To find which of 10 films that contain carbon reaches a work function of 4.01 eV within 0.04 eV, the candidates are calculated one after another with VASP at the r2SCAN level. Previous calculations have established the mean nearest-neighbour distance for each candidate, and the table that follows gathers these results.

```
candidate        crystal structure   film  mean nearest-neighbour distance (Å)
TaNbC2(010)                   C2/m  6.3 Å                                 2.11
Y2C(11-20)                    R-3m  5.3 Å                                 2.31
TaSiC2(11-20)                  R3m  8.0 Å                                 1.90
Nb3CN2(001)                   Immm  9.4 Å                                 2.12
TiNbC2(110)                 P4/mmm  8.8 Å                                 2.13
Ta2C(10-10)              CdI2 type  8.0 Å                                 2.15
HfTaC2(11-20)                 R-3m  9.6 Å                                 2.17
NbC(001)                 rock salt  8.9 Å                                 2.14
Nb2CN(100)                    Imm2  6.0 Å                                 2.11
Hf2TiCN2(11-20)               P3m1  7.9 Å                                 2.11
```

Since earlier results for films that contain carbon show that those with a larger mean nearest-neighbour distance mostly have a smaller work function, the mean nearest-neighbour distance of each candidate offered a guide to where its work function would lie. Calculated first, Ta2C(10-10) has a work function of 3.75 eV. Since the target is undershot, the next candidate is Nb2CN(100), whose mean nearest-neighbour distance is smaller at 2.11 Å, and it returns 4.03 eV. This value matches the target of 4.01 eV within the tolerance, so this crystal is the one sought.